**Adjusting biaxial strain in the (0001) plane to reach a chosen volume per atom in AlAgO2 (P6_3/mmc)**

Task: find the biaxial strain in the (0001) plane at which the volume per atom of AlAgO2 (P6_3/mmc) reached 11.40 Å³, within 0.02 Å³. Calculations were run with PBE+D3(BJ) in SIESTA. Runs were possible only at 0, +0.5, +1 and +1.5 %.

First run at 0 %: 11.20 Å³.
Since the value was too low and stretching a crystal usually gives it more volume, the setting was moved to +1 %. That run gave 11.40 Å³.
That met the target within the tolerance. The search was closed after two runs.